**Finding a wanted Young's modulus within crystals of space group Fmm2**

Which of 12 crystals of space group Fmm2 has a Young's modulus of 80.8 GPa, within 4.0 GPa? To answer this, PBEsol calculations in VASP were run for one candidate at a time.

Each candidate's volume per atom, as obtained in earlier calculations, is given in the following table.

| candidate | volume per atom (Å³) |
|---|---|
| MgCu2SiSe2S2 | 19.8 |
| Si3Ge | 21.8 |
| Si2GeSn | 25.3 |
| Al3Cu2Sn | 15.8 |
| Sc2Ag2TeSe3 | 28.0 |
| Zn2Cd2SeS3 | 22.7 |
| Cs2SnBr3Cl3 | 33.1 |
| Si3Pb | 25.6 |
| In2CdSnAs2P2 | 26.6 |
| Na4Mg2SeS3 | 25.3 |
| Mg2ZnHgTe2S2 | 26.9 |
| Si3Sn | 24.5 |

The choice of candidates followed a trend seen in earlier results for crystals of space group Fmm2: where the volume per atom was larger, the Young's modulus was mostly lower.

First, Cs2SnBr3Cl3 was calculated. Its Young's modulus came out as 15.6 GPa.

Since the value fell short of the target, Si2GeSn was chosen for its smaller volume per atom of 25.3 Å³. Its result was 82.7 GPa.

With this result inside the tolerance, the crystal was identified and no further candidates were examined. The search used two runs.